The task is to find the biaxial strain in the (010) plane that brings the band gap of SiSnSe4 (C2) to 0.915 eV within 0.008 eV. I use PBEsol in VASP 6.6.1 for each run. Runs are only possible at -4.5, -3, -1.5 and 0 %.

I start at -4.5 %, which gives 0.789 eV.

I began with the setting at the end of the range. The value there is too low, so the remaining candidates all lie on one side, and I continue with -1.5 %, which gives 0.911 eV. That is close enough to the target of 0.915 eV, and I stop.